At what share of In replaced by Ga does the mean nearest-neighbour distance of InAs (zinc blende) reach 2.4681 Å, within 0.0060 Å? Calculations with PBEsol in VASP answer the question. The calculations could be run only at 0, 25, 50, 75 and 100 %.

A first run at 100 % returns 2.4511 Å. Starting at one end of the range gave a value below the target. The search can now only go in one direction. It continues with 75 %. The result there is 2.4834 Å. Here the search comes up empty. The target of 2.4681 Å falls between the results of the neighbouring settings 75 % and 100 %. Neither one is close enough. 75 % comes nearest, with 2.4834 Å. Interpolating in a straight line suggests the target would be reached at about 87 %.